# Looking through crystals that contain magnesium for a target effective hole mass

The question was which of 14 crystals that contain magnesium comes to an effective hole mass of 2.063 mₑ, within 0.100 mₑ. I calculated the effective hole mass one candidate at a time with r2SCAN+D3(BJ) in the unnamed plane-wave code.

The table below lists the band gap of each candidate, taken from earlier calculations.

```
candidate     structure  band gap (eV)
MgH6C2           P2_1/c           4.11
Mg2V2O7            C2/m           2.87
MgSb2O6            C2/m           2.14
Mg3Zn2O5           R-3m           3.75
La2MgSiO6           R-3           4.43
MgGeAsP      I2_12_12_1           1.57
MgCu2SiS4         I-42m           2.21
MgSn3O4            Pmm2           0.59
MgCl2         CdI2 type           6.42
MgBiSbO6         P4_2nm           0.84
MgHg4S5           I-4m2           0.41
MgP2O6             C2/m           5.95
MgSi2GeO7            C2           5.06
Mg2BiSb3O12        Cmm2           1.23
```

Among crystals that contain magnesium, a larger band gap has mostly gone with a larger effective hole mass in earlier results, which helped decide which candidate to try.

I started with Mg2BiSb3O12, whose effective hole mass came out at 1.558 mₑ. This was too low, which called for a larger band gap. I chose MgCu2SiS4 at 2.21 eV, and the result was 0.745 mₑ. The rule of thumb failed for MgCu2SiS4, whose result lay further from the target, so the band gap alone does not settle it. The search continued from that point. Being too low, the result pointed to a crystal with a larger band gap. That was MgSi2GeO7, at 5.06 eV, with a result of 2.793 mₑ. A straight line through the last two results puts the target at a band gap of about 4.04 eV. Of the crystals left, MgH6C2 comes nearest, at 4.11 eV, and it gave 2.161 mₑ. That makes this crystal the one being looked for, and the search stops here.